# A target volume per atom among crystals that contain platinum

Goal: a volume per atom of 12.628 Å³ (tolerance 0.400 Å³) among 10 crystals that contain platinum. Method: PBE in VASP 6.6.1, one candidate per run. The candidates and their known mean atomic mass are as follows.

```
candidate    structure  mean atomic mass (u)
Ti7Ni6Pt15       P-3m1                   129
Ni3PtSi4          P4mm                    60
Co21Pt2B6        Fm-3m                    58
PtRu11            Pmm2                   109
AlCuPtRu2         I4mm                    98
Al2CoNi2Pt        P4mm                    71
KYPt2Bi2          Pmm2                   156
InAuPtSn          P3m1                   156
Pt6SbP            I4mm                   165
Sm3In3CoPt2        P-6                   138
```

Earlier results for crystals that contain platinum show that those with a higher mean atomic mass mostly have a larger volume per atom. I use this to guide the choice. My first calculation was for AlCuPtRu2. It gave 13.738 Å³. Since the value exceeds the target, I took Al2CoNi2Pt, whose mean atomic mass is lower at 71 u. The result was 12.433 Å³. This is the crystal the search was meant to find, and no further candidates need checking.